The aim is to find, among 9 crystals that contain germanium, a crystal whose maximum atomic spin moment is 2.98 μB within 0.20 μB. We use PBE+U in VASP 6.6.1 and calculate one candidate at a time.

The table below lists the volume per atom of each candidate, taken from earlier calculations.

```
candidate              volume per atom (Å³)
Gd4RhIr6Ge6 (Im-3m)                   17.92
Co2Ag2Ge2O7 (Ama2)                    14.17
KCrGe3O8 (P-1)                        14.38
Gd2Re3Si2Ge2 (P2_1/c)                 17.17
GdIr4Ge2 (P4_2/mnm)                   16.90
Rb2Fe2Ge2O7 (Cm)                      13.67
SrCoGeO4 (Pnma)                       14.52
SrV2GeO6 (Cc)                         13.36
LiCoGe2O6 (C2/c)                      11.48
```

Among crystals that contain germanium, a larger volume per atom has in earlier results mostly gone with a larger maximum atomic spin moment, and we use this to pick the next candidate.

The search begins with Gd4RhIr6Ge6. Its calculated maximum atomic spin moment is 6.88 μB. Too high, so we pick a smaller volume per atom. For Co2Ag2Ge2O7, with 14.17 Å³, we get 2.68 μB. A straight line through the last two points reaches the target at a volume per atom near 14.44 Å³. The best match left is KCrGe3O8, with a volume per atom of 14.38 Å³, which gives 2.93 μB. So this is the crystal that matches the target of 2.98 μB, and the search ends.